## Finding the biaxial strain in the (010) plane at which Ga3InO6 (Cm) reaches a given volume per atom

At what biaxial strain in the (010) plane does the volume per atom of Ga3InO6 (Cm) reach 11.688 Å³, within 0.030 Å³? To be settled by GFN1-xTB calculations in tblite. Only -1, 0, +1 and +2 % can be run, and nothing else is available.

At +1 % the result is 12.025 Å³.

As the value is too high and stretching a crystal usually gives it more volume, the search moves to 0 %. This gives 11.853 Å³.

The last two runs, joined by a straight line, meet the target at roughly −1.0 %. Using −1 %, the nearest available, gives 11.686 Å³.

This is close enough to 11.688 Å³, so the search ends here, after three runs.